Goal: find, among 11 crystals that contain germanium, a crystal whose degree of spin polarisation near the Fermi level is 99.94 % give or take 3.00 %. Method: LDA, code: GPAW, one crystal per run. For each candidate, the volume per atom is known from earlier calculations and is given in the following table.

\begin{tabular}{lrr}
\hline
candidate & structure & volume per atom (Å³) \\
\hline
MnCrGe2 & Heusler & 12.26 \\
Fe2CoGe & F-43m & 10.84 \\
TaMnGe4 & C2/m & 14.34 \\
VRuGe2 & Heusler & 13.59 \\
Cu2GeSnO6 & R3 & 10.16 \\
MnPdGe & P-62m & 13.74 \\
Mn3Ge & Cu3Au type & 11.27 \\
MnCoIrGe & F-43m & 12.40 \\
MnCoRhGe & F-43m & 12.21 \\
CrCo2Ge & Heusler & 11.04 \\
Mn2Co4GeSb & R-3m & 11.79 \\
\hline
\end{tabular}

Among crystals that contain germanium, a larger volume per atom mostly goes with a lower degree of spin polarisation near the Fermi level, according to earlier results. This tells us where to look first.

1. The first candidate is Fe2CoGe. Its degree of spin polarisation near the Fermi level comes out as 18.92 %.
2. Below target, so we go to Cu2GeSnO6, whose volume per atom is smaller at 10.16 Å³. Result: 98.22 %.

This is close enough to the target of 99.94 %, and the search ends with this crystal after two runs.